I look for the pressure that gives TaNb3N4 (R-3m) a mean nearest-neighbour distance of 2.1922 Å, within 0.0007 Å. Method: r2SCAN, run in the unnamed plane-wave code. My choice is limited to 0, 2.5, 5 and 7.5 GPa.

The first run, at 2.5 GPa, gives 2.1874 Å. I need to correct a value that is too low. Given that pressure usually brings the atoms closer together, the setting to try is 0 GPa. It yields 2.1926 Å. That meets the target: 0 GPa, with 2.1926 Å.